We calculate the Debye temperature of 13 crystals of space group Imm2 one by one with SevenNet-l3i5+D3(BJ) in SevenNet until one lands within 10 K of 484 K. The following table gives the volume per atom of the candidates, taken from earlier calculations.

| candidate | volume per atom (Å³) |
|---|---|
| Al5SbAs2P2 | 22.9 |
| MgSc2PbO6 | 12.3 |
| ZnSiO3 | 8.8 |
| TaNbP2 | 15.5 |
| Ge3Sn3N8 | 11.8 |
| Al2GaBi3 | 32.4 |
| Ga5SbAs2P2 | 22.7 |
| TaNbN2 | 10.7 |
| YAl2InO6 | 10.2 |
| AlInCu2O4 | 11.9 |
| Si3Sn3N8 | 10.9 |
| SrCaHf2O6 | 13.3 |
| B5SbAs2P2 | 13.4 |

Within crystals of space group Imm2, a larger volume per atom mostly means a lower Debye temperature, as earlier results show. This trend steers the selection. We start with TaNbN2, which gives 557 K. The result exceeds the target. We move to a larger volume per atom and take SrCaHf2O6 (13.3 Å³), which yields 478 K. This crystal satisfies the target of 484 K within the tolerance, and the search closes after two runs.